We sought the biaxial strain in the (100) plane at which the volume per atom of Zr3Ti2N5 (C2/m) reaches 11.332 Å³, within 0.030 Å³. The volume per atom was calculated with SevenNet-0 in SevenNet. Only -4.5, -3, -1.5 and 0 % are available as settings for the runs.

We started at −3 %. This gives 10.934 Å³. It is known that stretching a crystal usually gives it more volume. The result so far was too low, so the next setting was −1.5 %. This gave 11.134 Å³. The linear estimate is 0.0 %. The nearest setting we can use is 0 %. It gives 11.336 Å³. The result is close enough to 11.332 Å³, so no further runs were needed.